Task: find the biaxial strain in the (0001) plane at which the density of WMoSe2S2 (P-6m2) reaches 7.75 g/cm³ within 0.04 g/cm³, using GFN1-xTB calculations in tblite. The search is restricted to the settings -4.5, -3, -1.5 and 0 %.

A first run at 0 % yields 7.63 g/cm³. Value too low. Since stretching a crystal usually lowers its density, next: -3 %, giving 8.04 g/cm³. The last two runs, joined by a straight line, point to about -0.9 %. At -1.5 %, the closest available, the result is 7.83 g/cm³. The search ends without a match. The results for -1.5 % and 0 % enclose 7.75 g/cm³, yet both miss the tolerance, -1.5 % being closer with 7.83 g/cm³. A straight line gives about -0.9 %.